Finding a crystal with a chosen maximum gap near the Fermi level among point defects in crystals that contain aluminium

Which of 14 point defects in crystals that contain aluminium has a maximum gap near the Fermi level of 0.512 eV, to within 0.100 eV? We calculate the maximum gap near the Fermi level for one candidate at a time, using PBEsol in VASP 6.6.1. The distance to the site's neighbours of every candidate is already known from earlier calculations, and the values are collected in the following table.

| candidate | crystal structure | defect | mean distance to neighbours (Å) |
|---|---|---|---|
| Al3Sb2P | Imm2 | 6.67% Si | 2.51 |
| AlGa2InO6 | R3 | Zn-doped, cell of 40 atoms | 2.13 |
| LiAlO2 | Pna2_1 | Zn-doped, cell of 32 atoms | 2.08 |
| GaAlN2 | Pmc2_1 | Hg-doped, cell of 32 atoms | 2.22 |
| AlGaB2N4 | Cm | Mg-doped, cell of 32 atoms | 1.94 |
| ScAl3O6 | R3 | Cd-doped, cell of 40 atoms | 2.22 |
| Zn2Al3InO8 | Cm | F-doped, cell of 28 atoms | 2.24 |
| AlIn5P6 | P-4m2 | Ga-doped, cell of 48 atoms | 2.41 |
| AlGaO3 | R3 | Zn-doped, cell of 40 atoms | 2.16 |
| Al4GaInN6 | P3m1 | C-doped, cell of 36 atoms | 1.97 |
| AlSb | wurtzite | Sn-doped, −0.75% biaxial strain in the (0001) plane, cell of 36 atoms | 2.63 |
| AlPS4 | I-4 | 12.5% Ge | 2.21 |
| AlGa2P3 | P3m1 | 25% Si | 2.29 |
| Al2SbAs | R3m | 25% Si | 2.45 |

For point defects in crystals that contain aluminium, earlier results indicate that distance to the site's neighbours and maximum gap near the Fermi level mostly run against each other. A larger distance to the site's neighbours tends to mean a smaller value of maximum gap near the Fermi level, and we let this steer the search.

1. The search opens with Zn-doped LiAlO2, whose maximum gap near the Fermi level is 4.075 eV.
2. The value lies above the target, so the next candidate should have a larger distance to the site's neighbours. We take Al3Sb2P with 6.67% Si, with 2.51 Å, and obtain 0.456 eV.

This crystal is therefore the one we were looking for.